## Crystals of space group Cm and the search for a wanted shear modulus

We look among 12 crystals of space group Cm for one whose shear modulus equals 14.7 GPa to within 2.0 GPa. Each candidate in turn receives a MACE-MPA-0 calculation in MACE 0.3.16.

The starting point is the volume per atom of each candidate, which earlier calculations supply as follows.

| candidate | volume per atom (Å³) |
|---|---|
| GaIn3Sb3P | 32.03 |
| Al5Ni2Cu2Ir | 14.04 |
| Al2Ga4P3N3 | 15.60 |
| Mg6Al3GaO12 | 11.10 |
| LuNb2AlO8 | 13.82 |
| TiSn3Se2S6 | 23.87 |
| Hf2Ti2NbN5 | 10.79 |
| AlGa2BSb4 | 26.77 |
| Al2GaIn3Sb4As2 | 30.68 |
| SiGeSN2 | 14.97 |
| ZnCdHgTe3 | 34.35 |
| BeCu3O4 | 10.18 |

The choice of the next candidate follows a trend seen in earlier results for crystals of space group Cm: a larger volume per atom mostly comes with a lower shear modulus.

We begin with GaIn3Sb3P, which gives 19.4 GPa.

This result is too high, so we turn to a crystal with a larger volume per atom: ZnCdHgTe3, whose volume per atom is 34.35 Å³. It gives 15.0 GPa.

The result meets the target of 14.7 GPa, so this crystal is the one sought.